This section looks for the biaxial strain in the (010) plane that gives WMo3Te6S2 (Imm2) a band gap of 0.315 eV, within 0.010 eV. All runs use rev-vdW-DF2 in CP2K. Atomic positions and cells were relaxed beforehand with r2SCAN+rVV10. Calculations are available only at 0, +0.5, +1 and +1.5 %.

A first calculation at 0 % yields 0.567 eV. A value that is too high came from the first run. That run used a setting at the end of the range. The remaining candidates all lie on one side. +1 % comes next. The result is 0.395 eV. A linear estimate gives about +1.47 %. The run is made at +1.5 %, as close as the settings allow. The result is 0.314 eV. This value is close enough to the target. The search is complete.